Using MACE-MPA-0 in MACE 0.3.16, we determined the biaxial strain in the (10-10) plane required for the density of TaMn2 (P6_3/mmc) to equal 12.350 g/cm³ within 0.020 g/cm³. Runs are available at -3, -2, -1 and 0 % and at no other settings.

At −2 %, the initial run gave a value of 12.552 g/cm³.

It is known that stretching a crystal usually lowers its density. With the current value too high, the search moved to 0 %, where the result was 12.341 g/cm³. With this value inside the tolerance, the search was concluded.